We seek the biaxial strain in the (010) plane for which the Fermi velocity of CoPd (Pmmn) equals 2.99 ×10⁵ m/s within 0.01 ×10⁵ m/s. The calculations are done with PBEsol using VASP. Runs were possible only at the settings -0.75, 0, +0.75 and +1.5 %.

Run one is at 0 %, with a result of 2.93 ×10⁵ m/s. The result is below the target. With only one point, the direction is unknown. A run at +0.75 % gives 2.91 ×10⁵ m/s.

Reversing direction, we run at -0.75 %. It returns 2.99 ×10⁵ m/s. The result falls within the tolerance. In total, the search took three runs.

The table below lists all runs described above, in the order in which they were made.

```
strain (%),mean Fermi velocity (×10⁵ m/s)
0,2.93
0.75,2.91
-0.75,2.99
```